Strain along [1-100] under uniaxial stress needed for a given density in Ge7Pb (P3m1)

This entry records a search for the strain along [1-100] under uniaxial stress at which Ge7Pb (P3m1) attains a density of 5.59 g/cm³ to within 0.01 g/cm³, using PBE in GPAW 26.7.0. For this question the available runs cover 0, +1.2, +2.4 and +3.6 % only.

The search begins at +2.4 %, where the result is 5.63 g/cm³.

The value so far is too high, and since stretching a crystal usually lowers its density, the next setting to try is +3.6 %, which gives 5.59 g/cm³.

This meets the target of 5.59 g/cm³ within the tolerance, and the search is complete.